Target: a shear modulus of 30.30 GPa ± 7.00 GPa, among 8 crystals of space group P4/mmm. Each shear modulus is calculated individually with PBE in GPAW.

Known values of volume per atom from earlier calculations are collected here for all candidates.

```
candidate,volume per atom (Å³)
Na2ClF,18.7
HfTiC2,11.5
TaWC2,10.8
LaAu3,23.1
AgPt,16.5
CsSnICl2,40.2
ZrTiPb2O6,13.6
BaSrZr2O6,14.8
```

In earlier results for crystals of space group P4/mmm, the shear modulus is mostly lower where the volume per atom is larger. The search relies on this within these crystals.

First, BaSrZr2O6 is calculated, giving a shear modulus of 91.21 GPa. Too high. The next candidate, LaAu3, has a larger volume per atom of 23.1 Å³ and gives 12.65 GPa. A straight line through the two latest results suggests a volume per atom of about 21.2 Å³. The next run is for Na2ClF, at 18.7 Å³, and gives 18.46 GPa. The value falls short. AgPt, with a smaller volume per atom of 16.5 Å³, is tried next and gives 41.69 GPa. No untried candidate has a volume per atom between 16.5 Å³ and 18.7 Å³, which is where the results and the search rule place the wanted crystal. The search therefore stops after four runs. Of all results, the one for AgPt came closest, at 41.69 GPa.